The question is at which strain along [001] under uniaxial stress the volume per atom of Zr2Ti3N5 (C2/m) comes to 10.762 Å³, within 0.010 Å³. It was answered by calculations with PBE using VASP 6.6.1. Results can be obtained at -2.4, -1.2, 0, +1.2 and +2.4 %, and at no other settings.

The calculation at 0 %, the first of the series, gave 10.704 Å³.

Because stretching a crystal usually gives it more volume, a value that is too low indicates on which side the next setting should lie. Accordingly, +2.4 % was tried, with a result of 10.825 Å³.

A linear estimate from the last two runs places the target near +1.2 %. The run was made at +1.2 %, the closest setting available, and gave 10.763 Å³.

The value agrees with the target of 10.762 Å³ within the tolerance, and the search was therefore stopped after three runs.